The search covers 11 crystals of space group P-6m2. Sought: a Young's modulus of 390.4 GPa within 10.0 GPa, calculated with PET-OMat-S in UPET, one candidate per run.

Known mean nearest-neighbour distance per candidate, taken from previous calculations:

```
candidate     mean nearest-neighbour distance (Å)
Co3NiCu3Ag                                   2.51
LiMgCo12P8                                   2.27
NaSmNi4Si2                                   2.47
Mn2Fe9Co                                     2.41
InCu9Sn2                                     2.58
HfCrN2                                       2.11
VIn2CS                                       2.45
Al2NiAgSn2                                   2.66
Ti4Ta2CrAlC4                                 2.25
Ca2SbBr                                      3.07
CaLiGa                                       2.94
```

Guide for the search: in crystals of space group P-6m2, earlier results pair a larger mean nearest-neighbour distance mostly with a lower Young's modulus.

The first candidate, VIn2CS, gives 62.0 GPa.

A smaller mean nearest-neighbour distance should raise the result. Candidate HfCrN2 (2.11 Å) gives 391.0 GPa.

That matches the target within tolerance. The search ends with this crystal.